### TaVRe (Imma): reaching a set density by adjusting strain along [001] under uniaxial stress

The aim of this search is the strain along [001] under uniaxial stress that brings the density of TaVRe (Imma) to 15.056 g/cm³ within 0.005 g/cm³. All runs use PBEsol in SIESTA. Runs are possible only at -1, 0, +1 and +2 %, so the answer has to come from these settings.

At +2 % I get 14.950 g/cm³. The value so far was too low. Since stretching a crystal usually lowers its density, I moved to 0 %, on the side this points to, and obtained 15.023 g/cm³.

Fitting a line to the last two runs puts the target at about −0.9 %, so I went to −1 % as the nearest setting. It gives 15.055 g/cm³. This result lies within the tolerance, and I ended the search at this point.